# Li2HfWO6 (R3): adjusting the strain along [0001] under uniaxial stress to obtain a set density

The aim of this part was to find the strain along [0001] under uniaxial stress at which the density of Li2HfWO6 (R3) reached 7.06 g/cm³, within 0.01 g/cm³. To answer this, calculations were run with SevenNet-0 in SevenNet 0.13.0. Runs were possible only at the settings 0, +1.2, +2.4 and +3.6 %, so the calculations were limited to these values.

The search began at +3.6 %, with a result of 7.00 g/cm³.

At this point the value was too low. From physics, stretching a crystal usually lowers its density. Following this, +2.4 % was run next and gave 7.03 g/cm³.

A linear estimate based on the last two runs gave about +1.2 %. The run at the nearest available setting, +1.2 %, gave 7.06 g/cm³.

As this was close enough to 7.06 g/cm³, the search was finished.

The table below gives every run that was made, in the order in which it was done.

| strain (%) | density (g/cm³) |
|---|---|
| 3.6 | 7.00 |
| 2.4 | 7.03 |
| 1.2 | 7.06 |